At which share of Si replaced by Ge does the maximum zone-centre vibration frequency of NiSi2 (fluorite) reach 282.0 cm⁻¹, give or take 9.0 cm⁻¹? Calculations with PBEsol in VASP 6.6.1 can answer that. Runs are possible at 0, 37.5, 50, 75 and 100 %, and at no other settings.

At 100 %, the first calculation comes out at 239.1 cm⁻¹. The opening run sat at one end of the range of settings, and its value was too low. With only one direction left to explore, we move to 50 %, which produces 328.3 cm⁻¹.

On a straight line through the last two points, the target sits at about 76 %. The closest setting available is 75 %, with a result of 287.3 cm⁻¹. This meets the target of 282.0 cm⁻¹ within the tolerance, so no further runs are needed. In all, the search took three runs.